## A search over biaxial strain in the (001) plane for the wanted mean nearest-neighbour distance of CoNi3Si8 (Pm-3m)

Here is the question. At which biaxial strain in the (001) plane does the mean nearest-neighbour distance of CoNi3Si8 (Pm-3m) reach 2.334 Å, within 0.001 Å? We answer it with PBE calculations in CP2K. There are runs at -0.5, 0, +0.5 and +1 %. Those are the only settings we can use.

First try: 0 %. That gives 2.330 Å.

Right now we are too low. From physics, stretching a crystal usually moves its atoms apart. So the next run should use +0.5 %. That run gives 2.334 Å.

This meets the target 2.334 Å within the tolerance. No more runs are needed.